This section determines the strain along [100] under uniaxial stress at which the band gap of Si3Ge3N8 (Imm2) reaches 2.106 eV, within 0.005 eV, using PBE calculations in GPAW 26.7.0. Calculations are available only at the settings 0, +0.75, +1.5 and +2.25 %.

The first run, at +2.25 %, gives 2.001 eV. The value from the first run, made at the end of the available range, is too low. The search accordingly moves to the settings that remain on one side, beginning with +1.5 %, which gives 2.031 eV. A linear estimate from the last two results places the target near −0.37 %. The closest setting available, 0 %, yields 2.104 eV. This satisfies the tolerance, which concludes the search.